For ZnCdO2 (P3m1), we search for the biaxial strain in the (0001) plane that gives a mean nearest-neighbour distance of 2.0601 Å within 0.0006 Å. The runs use PBE in VASP. Calculations are available only at -2.25, -1.5, -0.75 and 0 %.

A first run at 0 % yields 2.0635 Å.

The value so far is too high. Since stretching a crystal usually moves its atoms apart, the next run uses −1.5 %. It gives 2.0559 Å.

Drawing a straight line through the last two results points to about −0.67 %. At the nearest setting, −0.75 %, the result is 2.0597 Å.

The tolerance is met, and the search ends here.

A full list of the runs, in order, is given below.

<table>
<tr><th>strain (%)</th><th>mean nearest-neighbour distance (Å)</th></tr>
<tr><td>0</td><td>2.0635</td></tr>
<tr><td>−1.5</td><td>2.0559</td></tr>
<tr><td>−0.75</td><td>2.0597</td></tr>
</table>